The aim was to find the biaxial strain in the (110) plane at which the in-plane stress of ZnAl6Hg (P4/mmm) reached −3.2 GPa within 0.3 GPa. This was determined from r2SCAN calculations in VASP. The grid of settings comprised -2.4, -1.2, +1.2 and +2.4 % only.

Starting at −1.2 %, we obtained −2.0 GPa.

The value obtained so far was too high. Since more stretching needs more tensile stress, the next run used −2.4 %, which gave −3.3 GPa. This lay close enough to the target of −3.2 GPa, and the search stopped after two runs.